At which biaxial strain in the (110) plane does the mean nearest-neighbour distance of RbI (rock salt) come to 3.7470 Å, within 0.0007 Å? PBE calculations in VASP were used to find out. The calculations could be set up at -0.5, 0, +0.5 and +1 % and at no other settings.

The starting point was +1 %. The result was 3.7492 Å. It was known that stretching a crystal usually moves its atoms apart. As the current value was too high, the search moved to +0.5 %, which gave 3.7472 Å. The result met the target of 3.7470 Å within the tolerance, so no further runs were made.